Finding the wanted bulk modulus among crystals that contain molybdenum

Using PET-OMat-S+D3(BJ) in UPET, we calculate the bulk modulus of 13 crystals that contain molybdenum one at a time until one lies within 3 GPa of 141 GPa.

Previous calculations provide the mean nearest-neighbour distance of each candidate. The table lists them.

```
candidate	structure	mean nearest-neighbour distance (Å)
WMoO4	P-6m2	2.0559
Mo2TeSe3	P-3m1	2.5604
Mo2TeSe2S	Pm	2.5166
W2MoTe3Se3	Cm	2.5986
Mo2TeSe3	P-6m2	2.5606
WMoO4	Cm	2.0461
W2MoSe3S3	Cm	2.4438
VReMo2S8	Imm2	2.3707
Mo4Te4Se3S	P3m1	2.5892
Na2MoSnO6	R-3	2.0154
WMo4S10	Cm	2.3985
Mo3TeSe4S	Cm	2.5032
WMoTe4	P-6m2	2.7186
```

Earlier results for crystals that contain molybdenum suggest a rule. Those with a larger mean nearest-neighbour distance mostly show a lower bulk modulus, and this steers the choice.

1. The search begins with WMoTe4, which gives 51 GPa.
2. Since the value is below the target, the next choice is WMoO4 (P-6m2), whose mean nearest-neighbour distance is smaller at 2.0559 Å. The result is 135 GPa.
3. This is too low, so the next candidate has a smaller mean nearest-neighbour distance: Na2MoSnO6, with 2.0154 Å. It gives 140 GPa.

The search ends with this crystal, which meets the target after three runs.